A crystal with an ionisation energy of 4.509 eV, to within 0.030 eV, is to be found among 11 films that contain arsenic. Each candidate is calculated in turn with PBEsol+D3 in GPAW 26.7.0. Prior to these calculations, all structures were relaxed with PBEsol. Listed below, for each candidate, is the band gap as obtained in earlier calculations.

```
candidate	crystal structure	film	band gap (eV)
In2SbAs(11-20)	R3m	8.9 Å	0.81
BAs(110)	zinc blende	10.1 Å	0.39
MgGeAs2(010)	Pna2_1	12.6 Å	1.05
Al4As3N(10-10)	–	14 Å, N at the surface	0.91
Al4SbAs3(10-10)	–	14 Å, Sb at the surface	0.65
Al4As3P(10-10)	–	14 Å, P at the surface	1.51
AlAs(10-10)	–	14 Å, As at the surface	1.40
In2BAs3(11-20)	P3m1	6.0 Å	0.34
AlGaAsP(010)	Pmc2_1	6.8 Å	1.15
Al2BAs3(010)	–	11 Å, As at the surface	0.52
Al2BAs2P(010)	–	11 Å, P at the surface	0.58
```

For films that contain arsenic, earlier results indicate that the band gap and the ionisation energy mostly rise together. Candidates were therefore chosen on this basis.

1. The calculation for the first candidate, BAs(110), yields 5.048 eV.
2. Since the value is too high, a candidate with a smaller band gap is chosen. In2BAs3(11-20) (0.34 eV) gives 4.490 eV.

The target 4.509 eV is thereby met, so this crystal was taken as the one looked for.